### Finding the pressure that gives ScPb2PS6 (Fm-3m) a chosen density

At what pressure does the density of ScPb2PS6 (Fm-3m) come to 5.746 g/cm³, within 0.030 g/cm³? Calculations with PBEsol in GPAW answer this. The available settings are limited to 0, 2, 4 and 8 GPa.

The first run, at 0 GPa, gives 5.535 g/cm³. Our current value is too low, and pressure raises the density. The search therefore moves to 4 GPa, which gives 5.809 g/cm³. Since the runs at 0 GPa and 4 GPa bracket the target, the next run is at 2 GPa, in between. The result is 5.679 g/cm³. Neither 2 GPa nor 4 GPa, which are neighbours among the settings, gives a result within the tolerance, although the target of 5.746 g/cm³ lies between their results. The closest is 4 GPa, with 5.809 g/cm³. A straight line between the two points reaches the target at about 3.0 GPa.

Here is a summary of all the runs above, kept in the order in which they were carried out.

| pressure (GPa) | density (g/cm³) |
|---|---|
| 0 | 5.535 |
| 4 | 5.809 |
| 2 | 5.679 |